The task was to set the biaxial strain in the (110) plane so that Zr3HfO8 (P-4m2) had a density of 7.13 g/cm³, within 0.03 g/cm³. Calculations with PBEsol in VASP answered it. The available settings were -1.5, 0, +1.5 and +3 %. No others could be used.

We started at +3 %. The result was 6.95 g/cm³.

Stretching a crystal usually lowers its density. The value so far was too low, so this fixed the side to search. We ran +1.5 % and obtained 7.11 g/cm³. The target was 7.13 g/cm³, and this result fell within the tolerance. The search ended.